**Setting the density of HfSnPb2O6 (Pmm2) by adjusting the biaxial strain in the (001) plane**

This search targets a density of 9.52 g/cm³ (within 0.02 g/cm³) for HfSnPb2O6 (Pmm2) by varying the biaxial strain in the (001) plane. All runs use PBEsol in VASP. For this question I was limited to 0, +1.2, +2.4 and +3.6 %.

At +2.4 %, the first calculation yields 9.37 g/cm³.

At this point my result was too low. It is known that stretching a crystal usually lowers its density, so the next setting I chose was +1.2 %, and it yielded 9.52 g/cm³. The result agrees with 9.52 g/cm³ within the tolerance, which concluded the search. In total I made two runs.